**Reaching a target band gap in AlGaInP3 (P3m1) by adjusting the biaxial strain in the (0001) plane**

The target is a band gap of 0.78 eV for AlGaInP3 (P3m1), with a tolerance of 0.01 eV. Runs with PBEsol in the unnamed plane-wave code are made at different values of the biaxial strain in the (0001) plane until it is met. The accessible settings are limited to 0, +1, +2 and +3 %.

The first setting tried is 0 %. It gives 1.06 eV.

The first run used an extreme setting, and its value was too high. Only settings on one side therefore remain. The next run uses +2 %. It gives 0.90 eV.

A linear estimate based on the two most recent runs gives about +3.5 %. The nearest setting available is +3 %, and the result there is 0.79 eV.

This meets the target of 0.78 eV within the tolerance. Three runs were needed in total.

The table below lists all runs described above. They appear in the order in which they were made.

| strain (%) | band gap (eV) |
|---|---|
| 0 | 1.06 |
| 2 | 0.90 |
| 3 | 0.79 |